Volume per atom of crystals that contain tin: locating a target value

Problem: which of 12 crystals that contain tin has a volume per atom of 21.67 Å³, within 0.50 Å³? The volume per atom is calculated with r2SCAN+D3(BJ) in the unnamed code, one candidate at a time. Known in advance for every candidate: the mean atomic mass.

| candidate | structure | mean atomic mass (u) |
|---|---|---|
| SiGe2SnO8 | P-1 | 35 |
| TiSn2TeSeS4 | Cm | 69 |
| HfSn3O8 | Cmmm | 55 |
| PtSn3S8 | P-3m1 | 67 |
| SnO | P4/nmm | 67 |
| SiGeSnN4 | P2_1/m | 39 |
| AuSn2Sb2 | C222 | 136 |
| Zr3SnO8 | Immm | 43 |
| NbSnS4 | P2/m | 57 |
| Ga2SnI6 | R3 | 113 |
| In2AuSn2 | C222 | 133 |
| MgSn3O4 | Pmm2 | 56 |

The choice is guided by earlier results for crystals that contain tin: in these, a higher mean atomic mass mostly comes with a larger volume per atom. For MgSn3O4, the first candidate, the calculated volume per atom is 17.10 Å³. Too low. Next is a crystal with a higher mean atomic mass, namely TiSn2TeSeS4 (69 u), which gives 24.51 Å³. Too high. Next is a crystal with a lower mean atomic mass, namely NbSnS4 (57 u), which gives 21.81 Å³. The tolerance is met, and the search ends with this crystal.